From a set of 15 crystals that contain tantalum, a crystal with a density of states near the Fermi level of 1.15 states/eV per atom is sought, with a tolerance of 0.02 states/eV per atom. The density of states near the Fermi level is computed for one candidate at a time using HSE06 in the unnamed plane-wave code.

The table below gives the known mean atomic mass of every candidate.

| candidate | structure | mean atomic mass (u) |
|---|---|---|
| Ta3MoSi2 | Fmm2 | 115.8 |
| Ta3C2 | P-3m1 | 113.4 |
| TaWGe | P4/nmm | 145.8 |
| HfTaCN | R3m | 96.4 |
| ZrTaCo4Si4 | Cmmm | 62.0 |
| Ta2WCN2 | Pm | 97.6 |
| Ta2V | I4/mmm | 137.6 |
| ZrTa3Si2 | Fmm2 | 115.0 |
| TaCrN | P4/nmm | 82.3 |
| TiTaSi4 | F222 | 56.9 |
| Ta2Mo3 | I4/mmm | 129.9 |
| Ba2ZrTaO6 | Fm-3m | 64.3 |
| TiTa2N | P4/nmm | 105.9 |
| TaNb2Mo3 | P4/mmm | 109.1 |
| TaWMo4 | Cmmm | 124.8 |

For crystals that contain tantalum, previous results indicate that the density of states near the Fermi level is mostly higher where the mean atomic mass is higher. The next candidate is chosen on this basis.

TiTa2N is taken as the first candidate. The calculated density of states near the Fermi level is 0.38 states/eV per atom. Since the result falls short of the target, the next candidate should have a higher mean atomic mass. Ta2V, at 137.6 u, is selected and yields 1.16 states/eV per atom. This crystal meets the criterion, and no further candidates need to be examined.